### The substitution energy of cobalt-doped crystals that contain platinum and the search for a target value

Which of 9 cobalt-doped crystals that contain platinum has a substitution energy of 0.864 eV, within 0.040 eV? To find out, the substitution energy is calculated with r2SCAN in the unnamed code for one candidate at a time. Earlier calculations provide the distance to the site's neighbours of every candidate. These values are collected in the following table.

| candidate | crystal structure | defect | mean distance to neighbours (Å) |
|---|---|---|---|
| FeNiPt2 | P4/mmm | Co-doped, cell of 32 atoms | 2.676 |
| Ti2AlPt2P | R3m | Co-doped, cell of 24 atoms | 2.430 |
| LaGa2PtIr | Cmme | Co-doped, cell of 30 atoms | 2.389 |
| PtMo3 | Pm-3n | Co-doped, cell of 32 atoms | 2.734 |
| Ti2Pt2SiGe | P-4m2 | Co-doped, cell of 24 atoms | 2.435 |
| V3Pt | Pm-3n | Co-doped, cell of 32 atoms | 2.606 |
| MnPt8 | I4/mmm | Co-doped, cell of 27 atoms | 2.746 |
| Al4NiPt3 | R3 | Co-doped, cell of 32 atoms | 2.545 |
| Ti2PdPt9 | P4/mmm | Co-doped, cell of 24 atoms | 2.716 |

Among cobalt-doped crystals that contain platinum, a larger distance to the site's neighbours mostly goes with a lower substitution energy, as earlier results show. This tells us which candidates to try first.

Starting with Co-doped MnPt8, we obtain a substitution energy of -0.148 eV. The result lies below the target, and we therefore turn to a crystal with a smaller distance to the site's neighbours: Co-doped Al4NiPt3, whose distance to the site's neighbours is 2.545 Å. It gives 0.865 eV. Since the result falls within the tolerance, the search ends with this crystal.